This section determines which strain along [0001] under uniaxial stress brings the volume per atom of Si3Ge2Sn5 (R3m) to 29.05 Å³ within 0.04 Å³, using PBE in Quantum ESPRESSO. Calculations are available only at -1.5, 0, +1.5 and +3 %.

A first calculation at 0 % yields 28.80 Å³.

So far the value is too low. It is known that stretching a crystal usually gives it more volume. The next run accordingly used +1.5 % and obtained 29.05 Å³.

With this result inside the tolerance, the search is complete.